For Sr4ZrTi3O12 (Pmmm), the aim was to find the biaxial strain in the (010) plane at which the volume per atom reaches 12.746 Å³, to within 0.010 Å³. The calculations were made with r2SCAN in VASP. Please keep in mind that the runs are restricted to -0.5, 0, +0.5 and +1 %.

The starting point was 0 %, where the result was 12.569 Å³. It is known that stretching a crystal usually gives it more volume. As the value was too low, the next run used +1 %, and the result was 12.740 Å³. With this result the target is met within the tolerance, after two runs.